# On the pressure required for a given mean nearest-neighbour distance in Li8HfO6 (R-3)

At which pressure does the mean nearest-neighbour distance of Li8HfO6 (R-3) reach 1.873 Å, within 0.003 Å? This was determined by PBEsol calculations in Quantum ESPRESSO 7.5. Calculations are available only at 0, 3, 6, 9 and 12 GPa.

The first run, at 0 GPa, gives 1.924 Å.
So far the value is too high. It is known that pressure usually brings the atoms closer together. The search therefore continues with 6 GPa, and the result is 1.888 Å.
From a linear estimate based on the last two runs, about 8.5 GPa is expected to give the target. The calculation is therefore run at 9 GPa and returns 1.873 Å.
The tolerance is satisfied with this run, which concludes the search after three runs.

For reference, the runs are summarised below in the order of their execution.

| pressure (GPa) | mean nearest-neighbour distance (Å) |
|---|---|
| 0 | 1.924 |
| 6 | 1.888 |
| 9 | 1.873 |